Which of 14 crystals of space group R-3m that contain nitrogen has a density of 10.9 g/cm³, within 0.4 g/cm³? Candidates are calculated one after another with PET-OMat-S, run in UPET. Each candidate's mean atomic mass is known from the start. The values are as follows.

```
candidate  mean atomic mass (u)
ZrTiN2                    41.78
Si5GeN8                   23.22
Zr2Hf3N5                  78.80
Zr2Ti3N5                  39.61
V5C2N3                    32.08
Y4InN5                    54.05
YInN2                     57.94
TiWN2                     64.93
Y3N2                      58.95
Nb5C2N3                   53.06
Hf3Nb2N5                  79.13
Ta5C2N3                   97.08
Zr3N4                     47.10
TaWN                     126.27
```

Among crystals of space group R-3m that contain nitrogen, a higher mean atomic mass has mostly gone with a higher density in earlier results. The choice is guided by this.

The first candidate is Nb5C2N3, with a density of 7.8 g/cm³. Too low. Next comes Zr2Hf3N5, whose mean atomic mass is higher (78.80 u). Result: 11.0 g/cm³. The target of 10.9 g/cm³ is met by this crystal. The search is complete after two runs.